Target: a mean nearest-neighbour distance of 2.4021 Å (within 0.0010 Å) for WMoS4 (single layer). The biaxial strain in its plane is varied and each setting is calculated with Stillinger-Weber in LAMMPS. Calculations are available only at 0, +0.75, +1.5 and +2.25 %.

The first run, at +0.75 %, gives 2.3931 Å.

The last result is too low. As stretching a crystal usually moves its atoms apart, the next candidate is +2.25 %, whose run gives 2.4117 Å.

The last two results, joined by a straight line, point to about +1.48 %. At +1.5 %, the nearest setting, the result is 2.4024 Å.

This value is close enough to 2.4021 Å, so no further runs are needed. Total: three runs.